Calculations with MACE-MPA-0 in MACE were performed for one candidate at a time, to identify which of 10 crystals that contain indium has a longitudinal speed of sound of 4.1 km/s within 0.1 km/s. The candidates and their known values of mean atomic mass are given in the table below.

```json
[
  {"candidate": "Y3InO6", "structure": "R3", "mean atomic mass (u)": 47.8},
  {"candidate": "Sc3InFe2S8", "structure": "R-3m", "mean atomic mass (u)": 44.1},
  {"candidate": "MgZnIn4O8", "structure": "F-43m", "mean atomic mass (u)": 48.4},
  {"candidate": "ScAlIn2N4", "structure": "I-4", "mean atomic mass (u)": 44.7},
  {"candidate": "LiInS2", "structure": "P3m1", "mean atomic mass (u)": 46.5},
  {"candidate": "AlInAs2", "structure": "Amm2", "mean atomic mass (u)": 72.9},
  {"candidate": "GaIn3Sb4", "structure": "Pmm2", "mean atomic mass (u)": 112.7},
  {"candidate": "InPbO3", "structure": "cubic perovskite", "mean atomic mass (u)": 74.0},
  {"candidate": "Al2In2AsP3", "structure": "Cmm2", "mean atomic mass (u)": 56.4},
  {"candidate": "Ti2InCu", "structure": "I4/mmm", "mean atomic mass (u)": 68.5}
]
```

For crystals that contain indium, earlier results indicate that the longitudinal speed of sound tends to be lower when the mean atomic mass is higher. This was used to select the next candidate. The search starts with Sc3InFe2S8, which gives 5.6 km/s. To lower the result, a candidate with a higher mean atomic mass was selected: InPbO3, with 74.0 u. It gives 4.1 km/s. With this result within the tolerance, the search is complete. It required two runs.